Selection from crystals of three elements by effective hole mass

The effective hole mass was to come to 1.7 mₑ, within 0.1 mₑ, for one of 12 crystals of three elements. The candidates were calculated singly with PBEsol in GPAW 26.7.0. Values of the band gap from earlier calculations are given below for all candidates.

| candidate | band gap (eV) |
|---|---|
| ZrSnO4 (Cmmm) | 2.200 |
| K4Au6S5 (P31m) | 2.000 |
| Zn6Te5Se (Cm) | 1.103 |
| Rb2HgF4 (I4/mmm) | 1.950 |
| AlGa4As5 (Cm) | 0.669 |
| Ba2Hf7Se16 (R-3) | 1.050 |
| ZnCd7Se8 (P3m1) | 0.526 |
| V2PbO6 (Pnma) | 1.964 |
| RbMgSb (P4/nmm) | 1.086 |
| Sc3InO6 (R3) | 3.937 |
| Zn3TeO6 (R3) | 1.173 |
| NaNbS3 (R3c) | 0.742 |

For crystals of three elements, a larger band gap had mostly gone with a larger effective hole mass in earlier results, and this was used to decide which candidate to try. The search began with Rb2HgF4, which gave 0.8 mₑ. Since the value fell short of the target, ZrSnO4, with its larger band gap of 2.200 eV, was taken next, giving 1.7 mₑ. The crystal sought had been found, after two runs.